The question is which biaxial strain in the (0001) plane gives WMoSe2S2 (P-6m2) a density of 7.884 g/cm³, to within 0.030 g/cm³, and it is answered by PBE+D3(BJ) calculations in VASP. Calculations are available only at -4.5, -3, -1.5 and 0 %, so the answer has to be chosen from among these settings.

Starting at 0 %, the result is 7.495 g/cm³.

The result up to now is too low. It is known that stretching a crystal usually lowers its density, so the setting should be changed in that sense, and we therefore try -3 %, obtaining 7.877 g/cm³. The result agrees with 7.884 g/cm³ to within the tolerance, and no further runs are needed.